### Biaxial strain in the (001) plane as a handle on the volume per atom of ZrHfNb2N4 (P2/m)

At which biaxial strain in the (001) plane does the volume per atom of ZrHfNb2N4 (P2/m) reach 11.103 Å³, to within 0.020 Å³? We answer this with PBEsol calculations in VASP. Only the settings -1.6, -0.8, 0, +0.8 and +1.6 % are available for runs.

We start at 0 % and obtain 11.008 Å³.

The current result is too low. We know that stretching a crystal usually gives it more volume, so we move to +0.8 %, and the value there is 11.099 Å³.

This meets the target of 11.103 Å³ within the tolerance, so no further runs are needed. In total the search took two runs.